### NbSi2C3 (P3m1): adjusting pressure to reach a given lattice parameter a

The aim is to find the pressure at which NbSi2C3 (P3m1) has a lattice parameter a of 3.1416 Å to within 0.0020 Å, using SevenNet-0 in SevenNet. Calculations can only be run at the following settings: 0, 3, 6 and 9 GPa.

Starting at 0 GPa, we obtain 3.1722 Å. The value so far is too high. Since pressure usually shortens the lattice parameters, the next run uses 6 GPa, which gives 3.1404 Å. That meets the tolerance, and the search finishes after two runs.